This example searches 14 crystals of space group R-3m that contain tellurium for an elastic constant C33 of 44.06 GPa, within 4.00 GPa. Using SevenNet 0.13.0 with SevenNet-l3i5, we calculate the candidates one by one. For each candidate, the mean nearest-neighbour distance is known from earlier calculations:

| candidate | mean nearest-neighbour distance (Å) |
|---|---|
| Sn2Te3Se | 2.894 |
| GeSb2Te2Se2 | 2.902 |
| Eu2TeSe | 3.153 |
| LiInTe2 | 3.027 |
| LaTaTe2O2 | 2.635 |
| Zr2TeS3 | 2.640 |
| AlAgTe2 | 2.897 |
| Sc2GeTe2Se2 | 2.685 |
| Pd3Bi2Te2 | 2.788 |
| MnNiTe2 | 2.673 |
| ZnSnTe2 | 2.988 |
| LuTeF | 2.666 |
| LiAlTe2 | 2.873 |
| Ge2TeS3 | 2.513 |

For crystals of space group R-3m that contain tellurium, a larger mean nearest-neighbour distance has mostly gone together with a lower elastic constant C33 in earlier results. We use this to decide which candidate to try.

First we calculate GeSb2Te2Se2 and obtain 61.28 GPa. This is above the target. A larger mean nearest-neighbour distance should help. ZnSnTe2 has a mean nearest-neighbour distance of 2.988 Å, and its result is 67.55 GPa. The result for ZnSnTe2 moved away from the target, against the rule of thumb. So the mean nearest-neighbour distance is not all that counts. The search continues. Since the result is too high, LiInTe2 is chosen next for its larger mean nearest-neighbour distance of 3.027 Å. The result is 46.85 GPa. This crystal therefore meets the target, and the search stops after three runs.